Question: at what pressure does the density of Ga2In6Te7S (Amm2) reach 6.52 g/cm³, within 0.03 g/cm³? I answered this with TPSS calculations in VASP. There are no runs outside 0, 1, 2 and 3 GPa, so intermediate settings cannot be checked.

The initial calculation at 0 GPa gives 6.02 g/cm³. Current result: too low. Pressure raises the density, so the correction points one way, and 1 GPa is the next run. It gives 6.30 g/cm³.

A straight line through the last two runs hits the target at about 1.8 GPa. The nearest available setting is 2 GPa, which gives 6.50 g/cm³. That is within the tolerance of the target, so the search stops here after three runs.